Target: a transverse strain of 0.5 % for ZnCd2N2 (I4/mmm), to within 0.1 %. Variable: strain along [110] under uniaxial stress. Calculations: PET-OMAD-S, UPET. Calculations are available only at -1.5, -0.75, +0.75 and +1.5 %.

The search begins at +0.75 % with a result of −0.3 %. It is known that a crystal that is stretched in one direction usually shrinks across it. As the value so far is too low, the search continued with −0.75 %. The result was 0.3 %. The straight line through the previous two results meets the target at roughly −1.25 %, so the next run is at −1.5 %, the closest setting available. It gives 0.6 %. This satisfies the tolerance for the target value 0.5 %, and the search ends after three runs.